## Finding the biaxial strain in the (001) plane that gives Ir (fcc) a target volume per atom

The aim is to find the biaxial strain in the (001) plane that brings the volume per atom of Ir (fcc) to 14.75 Å³, with a tolerance of 0.05 Å³. Runs were done with optB86b-vdW in VASP. Only a fixed set of settings can be used for the runs, namely -3, -1.5, 0, +1.5 and +3 %.

The initial run was done at 0 % and yields 14.38 Å³. The value so far is too low. Since stretching a crystal usually gives it more volume, the next run uses +3 %, which gives 14.90 Å³.

A straight line through the last two runs reaches the target at about +2.1 %. The nearest available setting is +1.5 %, which gives 14.64 Å³. The closest result is 14.64 Å³, obtained with +1.5 %, and it is still outside the tolerance. The target of 14.75 Å³ lies between the results for +1.5 % and +3 %, which are neighbouring settings, so no further setting can be tried. Linear interpolation gives about +2.1 % as the point where the target would be reached.